Which biaxial strain in the (0001) plane brings the band gap of Zn2AsI (R3m) to 1.22 eV, give or take 0.01 eV? Runs with HSE06@PBE in GPAW settle it. The atomic positions and cell shapes were taken from PBEsol relaxations done beforehand. The available runs cover -1, 0, +1 and +2 % and nothing in between.

We start at +2 % and obtain 1.13 eV.

The search began at one boundary of the settings, where the value proved too low. Moving to the only side left, it tries +1 % and finds 1.18 eV.

The last two results, joined by a straight line, suggest about +0.2 %. At 0 %, the nearest setting on offer, the value is 1.22 eV.

With the target reached within the tolerance, no further runs are needed. In total the search took three runs.